For KLaZr2Se6 (P4/mmm), a volume per atom of 26.9 Å³ is targeted, with a tolerance of 0.1 Å³. The pressure is varied, and each setting is calculated with PET-OMat-S in UPET. The available runs cover the settings 0, 1.5, 3, 4.5 and 6 GPa. No other setting can be run.

The first run, at 0 GPa, gives 28.7 Å³. The value obtained so far was too high. It is known that pressure lowers the volume per atom. The next run therefore used 3 GPa, on the side this points to. It gave 27.4 Å³.

The last two runs suggest, by a linear estimate, a setting of about 4.2 GPa. The closest available one is 4.5 GPa. It gives 26.9 Å³. With this result, the target of 26.9 Å³ is met within the tolerance. The search is complete.